The aim is to find, among 11 crystals of space group I-43d, one with a density of 6.80 g/cm³ to within 0.10 g/cm³. Each candidate was calculated in turn with SevenNet-l3i5 in SevenNet.

The mean atomic mass is already known for each candidate:

| candidate | mean atomic mass (u) |
|---|---|
| Sn | 118.7 |
| Zr3P4 | 56.8 |
| Zn | 65.4 |
| Ge3P4 | 48.8 |
| In | 114.8 |
| Sn3N4 | 58.9 |
| Si3N4 | 20.0 |
| Zr3As4 | 81.9 |
| Al | 27.0 |
| Hf3N4 | 84.5 |
| Ge3N4 | 39.1 |

Earlier results for crystals of space group I-43d suggest that the density is mostly higher where the mean atomic mass is higher, and the search uses this as a guide.

We began with Hf3N4, which gives 8.95 g/cm³.

The value is too high, so the next candidate, Ge3P4, has a lower mean atomic mass (48.8 u). It yields 4.11 g/cm³.

A straight line through the last two results puts the target at a mean atomic mass of about 68.6 u. Of those left, Zn comes nearest (65.4 u), and it gives 6.76 g/cm³.

This crystal matches the target of 6.80 g/cm³, and the search stops.